The effective electron mass of NiO2 (CdI2 type) depends on the strain along [0001] under uniaxial stress. Runs with r2SCAN+D3(BJ) in the unnamed plane-wave code are used to find where it comes to 0.799 mₑ, within 0.005 mₑ. Runs can only be done at -3, -1.5, 0, +1.5 and +3 %. Nothing in between is available.

At -1.5 %, the first calculation yields 0.820 mₑ.

The value is above the target. To find the direction, a second run is made at -3 %, giving 0.797 mₑ.

This lies within the tolerance, and the search ends.